The lattice parameter c of NaBrF (I4/mmm) is to be brought to 18.122 Å, within 0.020 Å, by choosing the pressure. Each run is an LDA calculation in SIESTA. We may carry out runs at 0, 1.5, 3 and 4.5 GPa and at no intermediate or additional settings.

Starting at 0 GPa, the calculation gives 18.402 Å.

So far the result is too high, and pressure usually shortens the lattice parameters. This points to 1.5 GPa, where we obtain 18.257 Å.

A straight line through the last two runs reaches the target at about 2.9 GPa. The nearest available setting is 3 GPa, which gives 18.120 Å.

This is within the tolerance of the target, so the search ends here.